This part looks for a crystal among 15 crystals of space group F-43m that contain oxygen whose density is 2.415 g/cm³, with a tolerance of 0.200 g/cm³. Candidates are calculated one after the other with LDA, using GPAW. The mean atomic mass of each candidate is already known and is listed in the table below.

\begin{tabular}{lr}
\hline
candidate & mean atomic mass (u) \\
\hline
BeMoO4 & 28.16 \\
BaSrTiSnO6 & 48.75 \\
BaCaScTaO6 & 49.93 \\
TiSiO4 & 23.32 \\
BaSrZrSnO6 & 53.09 \\
ZrSiO4 & 30.55 \\
KBaZrNbO6 & 45.66 \\
BaSrZrTiO6 & 46.00 \\
CsRbW4O12 & 63.65 \\
BaSrHfTiO6 & 54.73 \\
CaLaTiAlO6 & 34.98 \\
Zn4WO7 & 46.45 \\
LaTiAlGeO6 & 38.24 \\
HfSiO4 & 45.10 \\
SrLaTiAlO6 & 39.74 \\
\hline
\end{tabular}

The choice of candidates was guided by a trend seen in earlier results for crystals of space group F-43m that contain oxygen: those with a higher mean atomic mass mostly have a higher density.

The first calculation is for BaSrZrTiO6 and gives 5.941 g/cm³. The value is too high. The next choice is therefore TiSiO4, which has a lower mean atomic mass of 23.32 u, and its result is 1.908 g/cm³. A linear estimate points to a mean atomic mass of about 26.17 u. Among the remaining crystals, BeMoO4 is closest (28.16 u). For it, 2.457 g/cm³ is found. Since this lies within the tolerance, this crystal is the one being searched for.